Question: at what biaxial strain in the (0001) plane is the band gap of AlIn3O6 (R3) equal to 1.310 eV, within 0.020 eV? Method: LDA calculations with CP2K. The structures themselves were relaxed with PBE, not with the method used for the values. The choice is limited to -1.6, -0.8, 0, +0.8 and +1.6 %, the only settings at which runs can be made.

Start with 0 %: the result is 1.401 eV.
This is above the target, but one point does not give a direction. A second run at -0.8 % gives 1.475 eV.
Draw a straight line through the last two results: it hits the target near +0.98 %. The nearest setting we can use is +0.8 %, and it gives 1.318 eV.
The result is within the tolerance, so no more runs are needed. The search took three runs.

The table below lists all runs described above, in the order in which they were made.

| strain (%) | band gap (eV) |
|---|---|
| 0 | 1.401 |
| -0.8 | 1.475 |
| 0.8 | 1.318 |